To find the biaxial strain in its plane that gives NbWS4 (single layer) a work function of 6.140 eV (within 0.004 eV), I ran GPAW with rSCAN at several settings. The structures were relaxed with PBE before these calculations. We can only run it at 0, +1, +2 and +4 %.

I started at +4 %. That gave 6.201 eV. My first run was at an end of the range. The value came out too high. That leaves settings on one side only, so I moved to +2 %. It gives 6.160 eV.

Drawing a straight line through the last two points gives about +1.0 %. The closest I could run was +1 %, which gave 6.138 eV. This lies within the tolerance of the target. The search took three runs.